I looked for the biaxial strain in the (0001) plane at which SiC (P6_3mc) has a mean nearest-neighbour distance of 1.8858 Å, allowing 0.0020 Å either way, using PBE in GPAW. As it stands, we can compute results at -1.6, -0.8, 0, +0.8 and +1.6 % and at no other settings.

The first run, at 0 %, gave 1.8980 Å. It is known that stretching a crystal usually moves its atoms apart. As the value was too high, the next run used -1.6 %, and the result was 1.8753 Å. The last two runs, joined by a straight line, suggest about -0.86 %. At -0.8 %, the nearest setting available, the result was 1.8865 Å. As this is within the tolerance, no further runs were needed. The search took three runs in total.